### The density of NaZnAs (P4/nmm) as the share of Zn replaced by Hg is varied

This section finds the share of Zn replaced by Hg that gives NaZnAs (P4/nmm) a density of 6.518 g/cm³, within 0.100 g/cm³. All runs used PBEsol as implemented in the unnamed plane-wave code. Only 0, 25, 50, 75 and 100 % are available as settings for the runs.

We started at 0 %. This gives 4.534 g/cm³. The first run, at one end of the range of settings, gave a value below the target. All remaining settings lay on one side of it. We therefore ran 50 % next, which gave 5.872 g/cm³. A straight line through the last two runs reaches the target at about 74 %. The nearest available setting is 75 %, which gives 6.477 g/cm³. The target was 6.518 g/cm³, and this result is within the tolerance. The search ended after three runs.